**Going through crystals of three elements to match a minimum direct gap**

Here we have 14 crystals of three elements, and we want the one whose minimum direct gap is 2.156 eV, give or take 0.100 eV. The minimum direct gap of each candidate gets calculated with r2SCAN+D3(BJ) in VASP, one after the other. Just so it's clear where the structures come from, they had been relaxed with r2SCAN beforehand, not with the method used for these values.

Already known for each candidate is its mean atomic mass, shown below.

```
candidate,structure,mean atomic mass (u)
InBP2,R3m,46.89
Al2AsP,Cm,39.96
In6As5P,Cm,91.21
Ga6As5P,Cm,68.66
MgZnO2,Cm,30.42
Li2HCl,R-3m,12.58
HgSiO3,R32,55.33
Al6As5P,Cm,47.29
B2AsP,Pm,31.88
Al7Sb2P5,R3m,41.95
LaLuSe3,C2/m,110.16
Zn3CdO4,Cm,46.57
Ga3AlN4,Cm,36.52
NaHO,P2_1/m,13.33
```

Because earlier results for crystals of three elements show a higher mean atomic mass mostly paired with a smaller minimum direct gap, the mean atomic mass guides which candidate to try.

Our first calculation is for MgZnO2, which comes to 2.374 eV.

The value is too high. A crystal with a higher mean atomic mass is taken next, Ga3AlN4 (36.52 u), and gives 2.868 eV.

So Ga3AlN4 is a step the wrong way, which tells us there's more to this than the mean atomic mass. Since the value lies above the target, HgSiO3 follows, with its higher mean atomic mass of 55.33 u. It yields 0.975 eV.

If the change between the last two results were linear, the target would sit at a mean atomic mass of about 43.59 u. Among those left, Al7Sb2P5 is closest at 41.95 u. It gives 1.093 eV.

Below the target. Next is Al2AsP, whose mean atomic mass is lower at 39.96 u, giving 2.159 eV.

So the search is over, since this crystal is the one being looked for.